### Finding the biaxial strain in the (001) plane at which Zn2SiO4 (I-42d) has a given band gap

We want the band gap of Zn2SiO4 (I-42d) to be 2.78 eV, within 0.01 eV. The question is which biaxial strain in the (001) plane gives this. Calculations with PBE in SIESTA answer it. Calculations are available only at -1.5, -0.75, 0, +0.75 and +1.5 %.

Start with +1.5 %. The calculation returns 2.70 eV. Step 2. The value from the first run is too low. That run used an end setting, so all remaining settings lie on one side of it. We take +0.75 % next. The result is 2.75 eV. Fit a straight line to the last two points. The target falls at about +0.30 %. So the next run is at 0 %. It gives 2.79 eV. That is within the tolerance, and no further run is needed.